Adjustment of biaxial strain in the (001) plane to set the mean nearest-neighbour distance of ZnCu2SiTe4 (I-42m)

This section finds, by HSE06 calculations in VASP, the biaxial strain in the (001) plane at which the mean nearest-neighbour distance of ZnCu2SiTe4 (I-42m) comes within 0.0009 Å of 2.5743 Å. Calculations are available only at 0, +0.8, +1.6 and +2.4 %.

The first run, at 0 %, gives 2.5663 Å.

It is known that stretching a crystal usually moves its atoms apart. As the value so far is too low, the search continued with +1.6 %. The result was 2.5793 Å.

A straight line through the last two runs reaches the target at about +0.98 %. The nearest available setting is +0.8 %, which gives 2.5742 Å.

The deviation from the target 2.5743 Å is within the tolerance, so the search stops here.